# The effective electron mass across crystals that contain tellurium: a search for a set value

The task is to find which of 9 crystals that contain tellurium has an effective electron mass of 0.06 mₑ, within 0.01 mₑ. The effective electron mass is calculated for one candidate at a time with SG4 in VASP. The candidates and their minimum direct gap, known from earlier calculations, are as follows.

```
candidate     structure  minimum direct gap (eV)
Zn2GaAgTe4        I-42m                     0.79
Bi2TeO6            Cmce                     1.37
LiAl2AgTe4          I-4                     1.82
MgZnCd2Te4         Amm2                     1.02
MgCd4Te5            R3m                     0.93
ZnTe             P6_422                     0.52
NaAl2AgTe4          I-4                     1.47
AlAgTe2           P-4m2                     0.61
ZnTe        zinc blende                     1.30
```

Earlier results for crystals that contain tellurium show that those with a larger minimum direct gap mostly have a larger effective electron mass. This guides the choice of candidates.

The first candidate is LiAl2AgTe4, with a calculated effective electron mass of 0.17 mₑ. With the value too high, the next choice is NaAl2AgTe4, whose minimum direct gap of 1.47 eV is smaller. The calculation gives 0.15 mₑ. This is above the target, so a crystal with a smaller minimum direct gap is taken next: MgZnCd2Te4, with a minimum direct gap of 1.02 eV. It gives 0.09 mₑ. A straight line through the last two results places the target at a minimum direct gap of about 0.80 eV. Of the remaining candidates, Zn2GaAgTe4 comes closest, at 0.79 eV, and gives 0.07 mₑ. This lies within the tolerance, which identifies this crystal as the one sought.